We set out to find which biaxial strain in the (100) plane gives ScGaInN3 (Cm) an in-plane stress of -4.3 GPa, within 0.4 GPa, by calculating with PBEsol in Quantum ESPRESSO. The calculations can only be run at a fixed set of settings, however: -1.6, -0.8, +0.8 and +1.6 %.

A first calculation at +1.6 % comes out at 3.9 GPa. So far the value is too high. Since more stretching needs more tensile stress, the next setting to try is +0.8 %, which gives 2.0 GPa. A straight line through the last two runs reaches the target at about -1.85 %. The nearest available setting is -1.6 %, which gives -4.1 GPa. The result is within the tolerance, so the search finishes after three runs.